Which number of layers brings the ionisation energy of WS2 (P6_3/mmc) to 5.313 eV, within 0.030 eV, was established by successive r2SCAN calculations with VASP. The atomic positions and cell shapes had been optimized beforehand with r2SCAN+rVV10. Only the settings 1, 2, 3 and 5 layers can be examined, as the runs are restricted to these values.

A first run at 1 layer produces 5.914 eV. With the first run placed at one end of the range of settings and its result too high, the remaining candidates all lay on one side, and the following run, at 2 layers, gave 5.516 eV. A further step in the same direction, to 3 layers, yields 5.399 eV. The last step went in the right direction but not far enough, so the next calculation is made further on, at 5 layers. It gives 5.307 eV. This lies within the tolerance, and the search ended there.